The search covers 10 zinc-doped crystals and seeks a substitution energy of 1.45 eV, within 0.20 eV. Each step is one r2SCAN calculation in the unnamed code. Each candidate's distance to the site's neighbours, as found in earlier calculations, is given in the table.

| candidate | crystal structure | defect | mean distance to neighbours (Å) |
|---|---|---|---|
| Si | Ia-3 | Zn-doped, cell of 64 atoms | 2.476 |
| Th2Ga | I4/mcm | Zn-doped, cell of 24 atoms | 3.138 |
| MgAl2O4 | spinel | Zn-doped, cell of 56 atoms | 2.035 |
| ScAl | R-3m | Zn-doped, +4.5% biaxial strain in the (111) plane, cell of 32 atoms | 2.957 |
| ScGaCu2O4 | P-3m1 | Zn-doped, cell of 32 atoms | 2.122 |
| HfNi2Si2 | I4/mmm | Zn-doped, cell of 25 atoms | 2.331 |
| GaB2Sb2As | P3m1 | Zn-doped, cell of 24 atoms | 2.461 |
| LaCu2Si2 | I4/mmm | Zn-doped, cell of 25 atoms | 2.487 |
| GaIn4Sb3As2 | Cm | Zn-doped, cell of 30 atoms | 2.590 |
| CaF2 | fluorite | Zn-doped, cell of 24 atoms | 2.281 |

The choice uses a trend from earlier results for zinc-doped crystals: where the distance to the site's neighbours is larger, the substitution energy is mostly lower. The first candidate is Zn-doped GaIn4Sb3As2. Its substitution energy comes out as 0.43 eV. Too low, so next a crystal with a smaller distance to the site's neighbours: Zn-doped GaB2Sb2As, at 2.461 Å. It gives -2.03 eV. Here the rule of thumb fails: Zn-doped GaB2Sb2As moved the result away from the target. Distance to the site's neighbours is not the whole story. The search goes on. To raise the result, the next crystal has a smaller distance to the site's neighbours: Zn-doped MgAl2O4, 2.035 Å, giving 6.40 eV. Linear estimate from the last two results: distance to the site's neighbours about 2.285 Å. The nearest remaining candidate, Zn-doped CaF2 at 2.281 Å, gives 5.59 eV. The result is above the target. A larger distance to the site's neighbours is needed, so Zn-doped HfNi2Si2 (2.331 Å) comes next and gives 1.57 eV. This crystal meets the target 1.45 eV, and the search ends.